**Screening crystals of space group P3m1 that contain sulfur by lattice parameter a**

Which of these 9 crystals of space group P3m1 that contain sulfur reaches a lattice parameter a of 3.7214 Å, to within 0.0100 Å? To find out, we run PBE+D3 calculations in GPAW 26.7.0, one crystal after another.

Each candidate's mean atomic mass is available from the outset and is listed below.

```
candidate  mean atomic mass (u)
In4Se3S                    91.0
SnSeS                      76.6
Ga2SeS                     62.6
Ca2CdHgS4                  65.2
Ga4Te3S                    86.7
Be2CdHgS4                  57.4
Al4Se3S                    47.1
Ga4Se3S                    68.5
Zn2CdHgS4                  71.5
```

For crystals of space group P3m1 that contain sulfur, earlier calculations suggest that mean atomic mass and lattice parameter a tend to rise together. The choice of the next candidate follows this trend.

We start with Ga4Se3S, which gives 3.7642 Å. Above target. Going to a lower mean atomic mass, we calculate Ca2CdHgS4 (65.2 u) and get 4.3079 Å. The rule of thumb did not hold for Ca2CdHgS4, whose result moved away from the target. So mean atomic mass alone does not decide it. We need to come down, so we try Al4Se3S, whose mean atomic mass of 47.1 u is lower. The calculation gives 3.7118 Å. This is the crystal we were looking for, and the search ends here.